My aim was to find a crystal among 12 crystals of space group Pmm2 that contain aluminium with a Debye temperature of 184.7 K, allowing a deviation of 7.0 K. Each candidate was calculated separately with PET-OMat-S in UPET.

The table below lists the mean nearest-neighbour distance of each candidate, taken from earlier calculations.

\begin{tabular}{lr}
\hline
candidate & mean nearest-neighbour distance (Å) \\
\hline
Al4In4Sb5As3 & 2.659 \\
TiAlRu6 & 2.632 \\
AlGaIn2Sb3As & 2.670 \\
AlGaSbN & 2.154 \\
Al4NiCu2Rh & 2.539 \\
LuHfNbAl & 3.013 \\
Al8As7P & 2.458 \\
Ti4Al2BiSb & 2.830 \\
Al3Ga3As2P4 & 2.405 \\
AlGaIn2As2P2 & 2.479 \\
Al2Ni3Cu3 & 2.532 \\
Al4SbAs3 & 2.510 \\
\hline
\end{tabular}

Among crystals of space group Pmm2 that contain aluminium, a larger mean nearest-neighbour distance mostly goes with a lower Debye temperature, according to earlier results. This helped me decide which candidate to try.

I started with Al2Ni3Cu3, which gave 409.9 K. To bring the result down, I went to LuHfNbAl, which has a larger mean nearest-neighbour distance (3.013 Å). Its result was 189.6 K. That meets the target of 184.7 K within the tolerance, so this is the crystal I wanted, found after two runs.